The lattice parameter c of Ga2InAsP2 (P3m1) should reach 9.92 Å within 0.01 Å. The pressure is varied to find the point. Method: rev-vdW-DF2, program: CP2K. The available settings are 0, 2, 4 and 6 GPa. No others can be run.

At 0 GPa, the first calculation gives 10.01 Å.

Pressure usually shortens the lattice parameters. The value so far is too high. So 4 GPa is tried next. It gives 9.83 Å.

Drawing a straight line through the two latest runs points to about 2.0 GPa. So the next run is at 2 GPa, which gives 9.91 Å.

This lies within the tolerance. The search ends.